Calculations with LDA, run in GPAW 26.7.0, are used to find the biaxial strain in the (10-10) plane that brings the minimum direct gap of Sc2Ge2Te5 (P-3m1) to 0.619 eV, allowing 0.010 eV either way. Before any of these values were calculated, the structures were relaxed using rev-vdW-DF2. The choice is limited, as the calculations can be carried out only at -1.6, 0, +0.8 and +1.6 %.

The opening run is made at 0 % and returns 0.803 eV.

That is too high, and a single run does not show which way to go, so a second is made at -1.6 %. It gives 0.618 eV.

Close enough to the target of 0.619 eV, that result ends the search.

An interpolation between the runs places the exact value of 0.619 eV at about -1.591 %.